This entry records a search among 15 crystals that contain barium for a band gap of 3.3 eV, within 0.1 eV. I run PBEsol in GPAW 26.7.0 for one candidate at a time. I used structures relaxed with PBE as input for these calculations.

Each candidate is listed with its mean atomic mass, known beforehand.

| candidate | structure | mean atomic mass (u) |
|---|---|---|
| BaTi2PbO6 | Amm2 | 54 |
| BaCaYPO6 | F-43m | 39 |
| BaCd3S4 | Pm-3m | 75 |
| Ba3As4P2I4 | P3m1 | 99 |
| Ba2TiSnO6 | P4mm | 54 |
| Ba2ZrTiO6 | P4mm | 51 |
| BaCd3O4 | Pm-3m | 67 |
| Ba2TeO | R-3m | 105 |
| BaTiAl2O6 | R-3 | 34 |
| BaCaCu2Se4 | P4/mmm | 78 |
| BaSn2PbO6 | Fm-3m | 68 |
| BaSrMg4Bi4 | P-3m1 | 116 |
| BaHf2PbO6 | P4/mmm | 80 |
| Ba2TiPbO6 | Fm-3m | 63 |
| BaTeCNCl | P2_1/m | 65 |

Among crystals that contain barium, a higher mean atomic mass has mostly gone with a smaller band gap in earlier results, so I let that guide which candidate to try.

I start with Ba3As4P2I4, which gives 0.0 eV.

The result is too low. Next is Ba2ZrTiO6, whose mean atomic mass is lower at 51 u, and it gives 2.3 eV.

That is too low, so I take a crystal with a lower mean atomic mass: BaTiAl2O6, with 34 u. It gives 3.2 eV.

That matches the target of 3.3 eV, so the search ends here after three runs.